The aim is to establish, by Stillinger-Weber calculations in LAMMPS 22 Jul 2025, the biaxial strain in the (11-20) plane at which the volume per atom of Cd2TeSe (P3m1) equals 30.182 Å³ to within 0.030 Å³. The settings that can be calculated are -1.5, -1, -0.5 and 0 %. Values in between cannot be run.

Starting at -1 %, the value obtained is 30.350 Å³. Because stretching a crystal usually gives it more volume, a value that is too high points towards -1.5 %. That setting is run next and yields 30.161 Å³. This meets the target of 30.182 Å³ within tolerance. The search is complete after two runs. An interpolation between the results places an exact 30.182 Å³ at about -1.444 %.